The task: find, among 13 films with (11-20) faces, a crystal whose surface energy is 0.49 J/m² within 0.03 J/m². We run PBEsol in GPAW, one candidate at a time. The table shows the mean nearest-neighbour distance of every candidate, taken from earlier calculations.

```
candidate,crystal structure,film,mean nearest-neighbour distance (Å)
SrGaCu2(11-20),R-3m,8.5 Å,2.5773
MgCdTe2(11-20),R3m,6.9 Å,2.7494
LaYO3(11-20),P3m1,3.8 Å,2.1577
BiP(11-20),R3m,8.1 Å,2.6850
GaAlAs2(11-20),R3m,16.1 Å,2.4512
ZnSnN2(11-20),P3m1,3.4 Å,1.9264
SiGe5C2(11-20),P3m1,3.6 Å,2.0466
GaBSb2(11-20),R3m,6.0 Å,2.2331
CaGe2(11-20),P6_3mc,6.0 Å,2.6329
LiMoC2(11-20),R-3m,9.2 Å,2.0029
AlAgAu(11-20),R3m,7.4 Å,2.5930
BN(11-20),wurtzite,3.8 Å,1.4578
SnPbSeS(11-20),R3m,10.5 Å,2.6793
```

We can use what is known for films with (11-20) faces. In earlier results, those with a larger mean nearest-neighbour distance mostly had a lower surface energy, so that is how we pick. Starting with GaAlAs2(11-20), we get 0.77 J/m². Since that is too high, we choose CaGe2(11-20), with a larger mean nearest-neighbour distance of 2.6329 Å, and obtain 0.86 J/m². The result for CaGe2(11-20) moved away from the target, against the rule of thumb, so mean nearest-neighbour distance is not all that counts. We continue. Since that is too high, we choose BiP(11-20), with a larger mean nearest-neighbour distance of 2.6850 Å, and obtain 0.48 J/m². That matches the target 0.49 J/m² within the tolerance, so this is the crystal we wanted.